**Searching among films with (001) faces that contain iridium for a target surface energy**

Which of 8 films with (001) faces that contain iridium has a surface energy of 3.00 J/m², within 0.05 J/m²? To find out, the surface energy was calculated for one candidate after another with PET-OMAD-S in UPET.

The mean nearest-neighbour distance of each candidate is already known from earlier calculations and is listed in the table below.

| candidate | crystal structure | film | mean nearest-neighbour distance (Å) |
|---|---|---|---|
| Ba2IrO4(001) | I4/mmm | 6.5 Å | 2.2339 |
| TiIrSi2(001) | P2_1/m | 12.0 Å | 2.4007 |
| IrMo(001) | Pmma | 4.8 Å | 2.6341 |
| NbIrSi(001) | Pnma | 14.5 Å | 2.4745 |
| NbIrGe(001) | Pnma | 11.2 Å | 2.5224 |
| CoIrSi2(001) | P2_1 | 9.2 Å | 2.3321 |
| Ir(001) | fcc | 3.8 Å | 2.5816 |
| IrRu2(001) | C2/m | 6.2 Å | 2.5913 |

Among films with (001) faces that contain iridium, previous results show that the surface energy is mostly higher where the mean nearest-neighbour distance is larger, so the choice was guided by the mean nearest-neighbour distance.

For the first candidate, CoIrSi2(001), the surface energy is 1.66 J/m². The value is below the target, so the next candidate has a larger mean nearest-neighbour distance. This is NbIrGe(001) (2.5224 Å), which gives 2.45 J/m². The result falls short of the target, so IrRu2(001) was chosen for its larger mean nearest-neighbour distance (2.5913 Å). It gives 3.30 J/m². A linear estimate based on the last two results suggests a mean nearest-neighbour distance of about 2.5670 Å. Of the remaining crystals, Ir(001) (2.5816 Å) lies nearest to this, and its result is 3.00 J/m². This is within the tolerance, so this crystal is the one that was being looked for.